The task is to find, among 11 crystals of space group I4/m, a crystal with a density of states near the Fermi level of 0.79 states/eV per atom, to within 0.02 states/eV per atom. Each candidate is calculated separately with LDA in SIESTA 5.4.2. All structures had been relaxed beforehand with PBE.

Each candidate's mean atomic mass is already available. The table lists it.

```
candidate,mean atomic mass (u)
Sb4N5,62
Nb4N5,49
Pt4Ir,195
Ta4C5,87
Ta4N5,88
Sr2TiRuO6,42
Sr2ZrRuO6,46
Sr2RuSnO6,49
AgW4,169
TiMo4,86
W4Mo,166
```

Among crystals of space group I4/m, a higher mean atomic mass has mostly gone with a higher density of states near the Fermi level in earlier results. The search uses this to choose candidates. We start with W4Mo and obtain a density of states near the Fermi level of 0.50 states/eV per atom. This is too low, so the next candidate has a higher mean atomic mass: Pt4Ir, with 195 u. It gives 1.64 states/eV per atom. Drawing a straight line through the last two results gives a mean atomic mass of about 173 u for the target. Next, then, is AgW4 (169 u), with 0.80 states/eV per atom. This crystal is the one that was looked for, and the search ends.